The aim is to find the share of Sn replaced by Ge at which SrCaSn (Pnma) has a mean nearest-neighbour distance of 3.25 Å, within 0.01 Å. Each run is a PBEsol calculation in GPAW. Runs can only be done at 0, 25, 50, 75 and 100 %.

A first run at 50 % gives 3.17 Å. The result is too low, but a single run does not show the direction. The next run, at 25 %, gives 3.20 Å. The change was in the right direction but too small. Continuing to 0 % gives 3.25 Å. That lies within the tolerance around the target of 3.25 Å. The search stops here.

The runs above are gathered in one table, in the order of calculation.

```
share replaced (%)  mean nearest-neighbour distance (Å)
50                                                 3.17
25                                                 3.20
0                                                  3.25
```